## Finding the biaxial strain in the (001) plane at which K2TaNbO6 (Amm2) reaches a target in-plane stress

The question here is at which biaxial strain in the (001) plane the in-plane stress of K2TaNbO6 (Amm2) reaches -5.0 GPa, within 0.5 GPa. Calculations with PET-MAD-S 1.6 in UPET are used to answer it. Within this work, runs are possible at -1.5, -0.75, +0.75 and +1.5 % and at no other settings.

The first run, at +0.75 %, gives 2.5 GPa. It is known that more stretching needs more tensile stress. With the present value too high, the next run therefore uses -0.75 %, which yields -2.5 GPa. The last two runs, joined by a straight line, place the target at about -1.50 %. At -1.5 %, the nearest setting to that, the result is -5.0 GPa. The tolerance is satisfied at this point, which concludes the search.